At which thickness of a film with (11-20) faces does the band gap of Ca2Zn2SeS3 (P3m1) come to 3.173 eV, within 0.020 eV? Calculations with r2SCAN in VASP 6.6.1 are used to answer this. The structures used had previously been relaxed with PBE. Calculations are available only at the following settings: 4.2, 6.3, 8.3 and 10.4 Å.

A first calculation at 10.4 Å gives 2.742 eV. The first run was made at a setting at one end of the range, and its value was too low, so only settings on one side remain. The next run therefore uses 8.3 Å, which gives 2.851 eV.

The change was in the right direction but too small. Going on to 6.3 Å gives 2.885 eV. Continuing in the same direction, the next run is made at 4.2 Å, and gives 3.159 eV. This value is acceptable, being within the tolerance, and the search concludes with four runs in all.